**Adjusting the share of Zr replaced by In to set the density of ZrN (rock salt)**

At which share of Zr replaced by In does the density of ZrN (rock salt) reach 7.16 g/cm³, within 0.05 g/cm³? Calculations with PBE in ABINIT answer this. Calculations are available only at the following settings: 0, 25, 50, 75 and 100 %.

At 75 %, the starting point, the result is 7.71 g/cm³. That lies above the target, but from one point we cannot yet tell the direction. A second run at 50 % gives 7.50 g/cm³. A linear estimate from the last two runs places the target near 10 %. We take the nearest available setting, 0 %, and obtain 7.18 g/cm³. That is within the tolerance, and the search stops here.